# The share of Ba replaced by Ca required for a target mean nearest-neighbour distance in Ba3BiN (Pm-3m)

To locate the share of Ba replaced by Ca that brings the mean nearest-neighbour distance of Ba3BiN (Pm-3m) to 2.892 Å (tolerance 0.030 Å), we carried out a series of PBEsol calculations with Quantum ESPRESSO. Calculations are available only at the following settings: 0, 33.3, 66.7 and 100 %.

The first run, at 33.3 %, gives 2.824 Å. As the result lies below the target and a single run does not indicate which way to proceed, we tried 0 %, which gives 2.974 Å. Although the target of 2.892 Å is bracketed by the results at the adjacent settings 0 % and 33.3 %, neither result lies within the tolerance. Of the two, 33.3 % comes closest, giving 2.824 Å. Interpolating linearly between them places the target near 18 %.